Here the surface energy of Pt2SiGe (Pmn2_1) should come out at 1.131 J/m², within 0.020 J/m². The unknown is the thickness of a film with (100) faces. We search for it with PBEsol runs in VASP. We can only run the calculations at 3.6, 5.4, 7.3 and 9.1 Å.

To begin, we take 7.3 Å. This yields 1.523 J/m². The result lies above the target, and one run gives no direction. So we also run at 3.6 Å, which gives 1.130 J/m². This is within the tolerance, so the search ends.